### Finding the share of Se replaced by S at which WSe2 (single layer) reaches a target lattice parameter a

We seek the share of Se replaced by S at which the lattice parameter a of WSe2 (single layer) reaches 3.2860 Å within 0.0050 Å, using calculations with PET-MAD-S 1.6 in UPET 0.3.1. Calculations are available only at 0, 25, 50, 75 and 100 %.

At 25 %, the first run yields 3.2676 Å. This falls short of the target, and a single point does not show which way to move. A run at 0 % gives 3.2870 Å. This lies within tolerance, so the search stops after two runs. Exactly 3.2860 Å corresponds, by interpolation between runs, to about 1.3 %.